**The distance to the site's neighbours of YMgCu (P-62m) as a function of the share of Y replaced by Lu**

A search was made for the share of Y replaced by Lu at which the distance to the site's neighbours of YMgCu (P-62m) equals 3.1484 Å to within 0.0002 Å, using r2SCAN as implemented in the unnamed code. Calculations are available only at 0, 5.56, 11.11 and 16.67 %, so the search is confined to these settings.

Starting at 0 %, the calculation gives 3.1786 Å.

With the first run placed at one end of the range of settings and its result too high, the remaining candidates all lay on one side, and the following run, at 5.56 %, gave 3.1483 Å.

This lies within the tolerance, and the search ended there.